### Which of the crystals of space group P4/mmm has the required mean nearest-neighbour distance?

Here we search 10 crystals of space group P4/mmm for a mean nearest-neighbour distance of 2.46 Å, allowing 0.03 Å either way. Every calculation is a PBEsol run in VASP, made for one candidate before moving on.

We start from the following table, which gives the known mean atomic mass of each candidate.

```json
[
  {"candidate": "CuAgPt2", "mean atomic mass (u)": 140.39},
  {"candidate": "CuRu", "mean atomic mass (u)": 82.31},
  {"candidate": "Al6Co5Rh", "mean atomic mass (u)": 46.62},
  {"candidate": "V13Cu3", "mean atomic mass (u)": 53.31},
  {"candidate": "ZnGa2GeO6", "mean atomic mass (u)": 37.34},
  {"candidate": "Na2BrF", "mean atomic mass (u)": 36.22},
  {"candidate": "VCrCN", "mean atomic mass (u)": 32.24},
  {"candidate": "Na4MnSN2", "mean atomic mass (u)": 25.87},
  {"candidate": "TaNbW2", "mean atomic mass (u)": 160.38},
  {"candidate": "LiSbS2", "mean atomic mass (u)": 48.21}
]
```

For crystals of space group P4/mmm, earlier results indicate that the mean nearest-neighbour distance is mostly larger where the mean atomic mass is higher. We let this steer the search.

The search opens with V13Cu3, which gives 2.54 Å.

Too high, so a lower mean atomic mass is wanted. We take ZnGa2GeO6 (37.34 u), which yields 1.97 Å.

Drawing a straight line through the two most recent results, we expect the target near a mean atomic mass of 51.07 u. The closest remaining candidate is LiSbS2, at 48.21 u, which yields 2.62 Å.

From a linear estimate, a mean atomic mass of about 45.53 u should hit the target. Of the remaining crystals, Al6Co5Rh is closest at 46.62 u, and its result is 2.46 Å.

This is the crystal that meets the target of 2.46 Å, and we stop after four runs.